The volume per atom of TiSnPb2O6 (P4/mmm) as a function of pressure

At which pressure does the volume per atom of TiSnPb2O6 (P4/mmm) reach 12.19 Å³, within 0.04 Å³? We answer this with PBEsol calculations in VASP 6.6.1. The calculations can be set up for the following settings and no others: 0, 5, 10 and 15 GPa.

Starting at 0 GPa gives 12.81 Å³.

So far the result is too high. We know that pressure lowers the volume per atom. This points to 5 GPa as the next setting, which gives 12.47 Å³.

From the last two runs, a linear estimate gives roughly 9.1 GPa. The nearest setting is 10 GPa, with a result of 12.18 Å³.

This meets the target of 12.19 Å³ within the tolerance, and the search stops.